Screening crystals of space group P-6m2 that contain nitrogen by Debye temperature

There are 11 crystals of space group P-6m2 that contain nitrogen to choose from, and the aim is a Debye temperature of 468.5 K, within 10.0 K. Each candidate's Debye temperature is computed separately at the PET-OMat-S level in UPET 0.3.1.

The table below gives the mean atomic mass of each candidate, which is known in advance.

| candidate | mean atomic mass (u) |
|---|---|
| Ta2Nb2VN5 | 66.9 |
| V5MoN6 | 36.2 |
| Ta5MoN6 | 90.4 |
| NbMo2CN2 | 54.1 |
| Ta2Nb3N5 | 71.1 |
| Ta4WN5 | 97.8 |
| TaNb2VN4 | 59.2 |
| Zr3HfN4 | 63.5 |
| Hf2W3N5 | 97.9 |
| W4MoN5 | 90.1 |
| Nb5MoN6 | 53.7 |

Among crystals of space group P-6m2 that contain nitrogen, a higher mean atomic mass has generally gone together with a lower Debye temperature in earlier results. The search makes use of this.

1. The first candidate is TaNb2VN4, whose Debye temperature comes out at 712.5 K.
2. To lower the result, a candidate with a higher mean atomic mass is needed, and Ta4WN5 (97.8 u) is calculated next, giving 551.0 K.
3. The value lies above the target, and Hf2W3N5, whose mean atomic mass of 97.9 u is higher, is tried next. The result is 467.2 K.

As the value lies within the tolerance of the target, this crystal is the one sought, found after three runs.